### Picking a crystal from the crystals with the rock-salt structure by its density of states near the Fermi level

Using HSE06 in VASP 6.6.1, I compute the density of states near the Fermi level of one candidate after another among 15 crystals with the rock-salt structure until one is at 0.49 states/eV per atom to within 0.02 states/eV per atom. For each candidate I already have the mean atomic mass:

```
candidate  mean atomic mass (u)
YO                           52
CdTe                        120
YSe                          84
YSb                         105
TaP                         106
AlTe                         77
SnSb                        120
InTe                        121
YAs                          82
YS                           60
PdTe                        117
BiTe                        168
HgTe                        164
ZnTe                         96
ScP                          38
```

From what I have seen before for crystals with the rock-salt structure, the mean atomic mass and the density of states near the Fermi level tend to rise together. I pick candidates on that basis.

First run: ScP, with a density of states near the Fermi level of 0.08 states/eV per atom. That falls short, so I went to a higher mean atomic mass with InTe (121 u): 0.43 states/eV per atom. That is too low, so next is a crystal with a higher mean atomic mass: HgTe, at 164 u. It gives 0.48 states/eV per atom. Close enough to 0.49 states/eV per atom. This is the one.